Matching a required formation energy within crystals of space group P-6m2

This memo covers a search through 9 crystals of space group P-6m2 for a formation energy of −0.6795 eV/atom, with a tolerance of 0.0500 eV/atom. I run PBEsol calculations in Quantum ESPRESSO on one candidate at a time. I collected the mean nearest-neighbour distance of the candidates from earlier calculations in the following table.

```json
[
  {"candidate": "CuRu3", "mean nearest-neighbour distance (Å)": 2.60},
  {"candidate": "Ni4SiGe", "mean nearest-neighbour distance (Å)": 2.32},
  {"candidate": "Nb2VCN2", "mean nearest-neighbour distance (Å)": 2.15},
  {"candidate": "MnFe3", "mean nearest-neighbour distance (Å)": 2.39},
  {"candidate": "Li5Mg", "mean nearest-neighbour distance (Å)": 3.07},
  {"candidate": "In2Ni3Pd", "mean nearest-neighbour distance (Å)": 2.53},
  {"candidate": "Ti12In2SiSn", "mean nearest-neighbour distance (Å)": 2.82},
  {"candidate": "Sc2GaInO6", "mean nearest-neighbour distance (Å)": 2.03},
  {"candidate": "Ta2Nb2CrN5", "mean nearest-neighbour distance (Å)": 2.17}
]
```

Among crystals of space group P-6m2, a larger mean nearest-neighbour distance has mostly gone with a higher formation energy in earlier results, so I chose the next candidate on that basis.

The first candidate is Ta2Nb2CrN5, with a formation energy of −1.1626 eV/atom. Below the target, so next comes MnFe3, whose mean nearest-neighbour distance is larger at 2.39 Å. It gives −0.0270 eV/atom. Linear estimate from the last two results: a mean nearest-neighbour distance of about 2.26 Å. Nearest remaining candidate: Ni4SiGe, with 2.32 Å. Result: −0.4364 eV/atom. After three runs, I have no candidate to propose. The results and the rule I followed point to a mean nearest-neighbour distance between 2.17 Å and 2.32 Å for the wanted crystal, yet every untried candidate lies outside that range. Of the crystals computed, Ni4SiGe came closest, with −0.4364 eV/atom.